The search concerns 16 films that contain tungsten. The aim is to find one with a density of states near the Fermi level of 0.59 states/eV per atom ± 0.03 states/eV per atom, calculating the candidates one at a time with PBE in the unnamed code.

The mean nearest-neighbour distance of each candidate is known from earlier calculations and is listed below.

```
candidate	crystal structure	film	mean nearest-neighbour distance (Å)
HfW5N6(10-10)	P-31m	8.6 Å	2.111
HfWN2(11-20)	P-6m2	8.8 Å	2.128
TiWSi2(010)	–	8 Å, W at the surface	2.635
WSiC2(11-20)	P6_3mc	7.8 Å	1.902
W2MoSi4Ge2(010)	Imm2	9.8 Å	2.584
TaNbW(10-10)	–	8 Å, Nb at the surface	2.692
TaW(010)	Cmmm	13.9 Å	2.760
TaW3(0001)	R-3m	4.6 Å	2.526
WMoN2(100)	Imm2	7.2 Å	2.124
WSi3C4(11-20)	P3m1	7.8 Å	1.860
Tl2WCl6(110)	Fm-3m	7.1 Å	2.577
HfNbW2C3(11-20)	R3m	7.9 Å	2.091
VW2MoSi8(100)	–	9 Å, V at the surface	2.545
NbWMo2(010)	Cmm2	6.8 Å	2.716
WAs2(100)	C2/m	8.0 Å	2.581
HfWO4(010)	Cmmm	7.0 Å	1.981
```

For films that contain tungsten, earlier results indicate that the density of states near the Fermi level is mostly higher where the mean nearest-neighbour distance is larger. This serves as a guide.

1. Starting with TiWSi2(010), the result is 0.68 states/eV per atom.
2. This is too high, so a crystal with a smaller mean nearest-neighbour distance is next: VW2MoSi8(100), with 2.545 Å. It gives 0.62 states/eV per atom.

This is the crystal sought. The search ends after two runs.